A search among crystals that contain sulfur for a given minimum direct gap

The question here is which of 12 crystals that contain sulfur has a minimum direct gap of 3.1 eV, within 0.1 eV, where the minimum direct gap is calculated with HSE06 in VASP one candidate at a time. These calculations start from structures that had already been relaxed with r2SCAN. The mean atomic mass is already known for every candidate and is listed below.

```
candidate,structure,mean atomic mass (u)
SnSbPS6,R3,52
MgSc2S4,spinel,35
MgZnS2,I-42d,38
Cd5TeSeS3,R3m,86
TiS2,P4_2/nmc,37
ScCuS2,I-42d,43
Zn5HgSe2S4,P3m1,68
BaZrS3,cubic perovskite,65
SrSnS3,P6_3mc,61
HgS,wurtzite,116
YScB2S6,R-3,35
Cu2HgSiS4,Pmn2_1,61
```

For crystals that contain sulfur, earlier results suggest that the mean atomic mass and the minimum direct gap mostly move in opposite directions, so those with a higher mean atomic mass tend to have a smaller minimum direct gap. This guides the choice.

For ScCuS2, the first candidate, the calculation yields 2.5 eV. Because the result is too low, we choose YScB2S6 next, whose mean atomic mass of 35 u is lower. Its value is 3.2 eV. This crystal therefore fulfils the search, which ends after two runs.